# Picking a crystal by its band gap among crystals of two elements

Which of these 9 crystals of two elements has a band gap of 1.407 eV, within 0.100 eV? We calculate the band gap one candidate at a time with MS2 in VASP 6.6.1. Structure relaxation was done first, with rev-vdW-DF2, and the values here build on those structures. We already have the mean atomic mass of each candidate, shown below.

| candidate | structure | mean atomic mass (u) |
|---|---|---|
| NiCl2 | CdI2 type | 43.2 |
| SnO | Pmn2_1 | 67.4 |
| BN | P-6m2 | 12.4 |
| ZnCl2 | CdI2 type | 45.4 |
| MoS2 | P6_3/mmc | 53.4 |
| MgCl2 | CdI2 type | 31.7 |
| MoTe2 | P6_3/mmc | 117.0 |
| PbO | P4/nmm | 111.6 |
| GeO | Pmn2_1 | 44.3 |

Earlier results for crystals of two elements show that those with a higher mean atomic mass mostly have a smaller band gap. We use this to choose the next candidate.

We start with ZnCl2: 4.716 eV. Since that is too high, we choose PbO, with a higher mean atomic mass of 111.6 u, and obtain 1.200 eV. Too low, which points to a lower mean atomic mass. SnO, at 67.4 u, gives 1.352 eV. With 1.352 eV, SnO is within range of 1.407 eV. That took three runs.